The question is which of 10 films with (0001) faces has a work function of 4.00 eV, within 0.06 eV. I calculate the work function with PBEsol in VASP 6.6.1, one candidate at a time.

I collected the mean nearest-neighbour distance of the candidates from earlier calculations in the following table.

```
candidate,crystal structure,film,mean nearest-neighbour distance (Å)
In3Ni2(0001),P-3m1,21.1 Å,2.6184
Ti11Nb2(0001),–,"12 Å, Nb at the surface",2.6181
CuPd(0001),–,"8 Å, Pd at the surface",2.5192
Cu3Sn(0001),P6_3/mmc,6.4 Å,2.6168
Zn(0001),hcp,7.2 Å,2.6120
TaCo3(0001),–,"10 Å, Co at the surface",2.4829
Sb(0001),R-3m,11.0 Å,2.9223
Co(0001),P6_3/mmc,4.0 Å,2.3569
Al(0001),P6_3/mmc,7.0 Å,2.8339
NaBi3(0001),P6_3/mmc,8.4 Å,3.3692
```

Earlier results for films with (0001) faces show that those with a larger mean nearest-neighbour distance mostly have a smaller work function. This relation guides the choice among the candidates.

For Co(0001), the first candidate, I get 5.11 eV. The value lies above the target, which points to a larger mean nearest-neighbour distance. The next candidate is Al(0001), with 2.8339 Å, and it yields 3.98 eV. This crystal meets the criterion, so I stopped after two runs.